**Finding the pressure that gives Pd3Se2 (R32) the required minimum optical phonon frequency**

Target: a minimum optical phonon frequency of 127 cm⁻¹ for Pd3Se2 (R32), within 1 cm⁻¹. Setting varied: pressure. Method: r2SCAN in the unnamed code. Only the settings 0, 2.5, 5, 7.5 and 10 GPa can be used here, so any value in between has to be judged from these runs.

We start at 10 GPa. This gives 130 cm⁻¹.

Starting from an extreme setting, the first result was too high. Settings on that side are exhausted by definition, so we move inward to 7.5 GPa. The result there is 127 cm⁻¹.

This is acceptably close to the target of 127 cm⁻¹, so the search is complete.